The search covers 10 crystals that contain germanium, with the aim of finding a density of states near the Fermi level of 0.46 states/eV per atom (tolerance 0.02 states/eV per atom). Candidates were calculated one after another with revPBE in VASP 6.6.1.

The volume per atom of each candidate, taken from earlier calculations, is listed below.

\begin{tabular}{lr}
\hline
candidate & volume per atom (Å³) \\
\hline
Ge2Sn3C (P3m1) & 24.607 \\
SiGe (NiAs type) & 18.736 \\
WSiGe (I4mm) & 14.696 \\
Co2Ge (P6\_3/mmc) & 11.763 \\
NbGe2 (P6\_222) & 16.662 \\
Pt2Ge (P6\_3/mmc) & 16.235 \\
Ge2Sn3Pb (P3m1) & 34.530 \\
VGeSnC (Pmm2) & 19.454 \\
Ni2Ge (P6\_3/mmc) & 12.182 \\
SiGe2Sn3 (P3m1) & 30.212 \\
\hline
\end{tabular}

The choice of candidates relied on earlier results for crystals that contain germanium, in which the density of states near the Fermi level is mostly lower where the volume per atom is larger.

Starting with SiGe, the density of states near the Fermi level comes out as 0.37 states/eV per atom.

The value lies below the target. NbGe2, whose volume per atom is smaller at 16.662 Å³, was calculated next and gives 0.45 states/eV per atom.

The result matches the target of 0.46 states/eV per atom within the tolerance, so this is the crystal sought.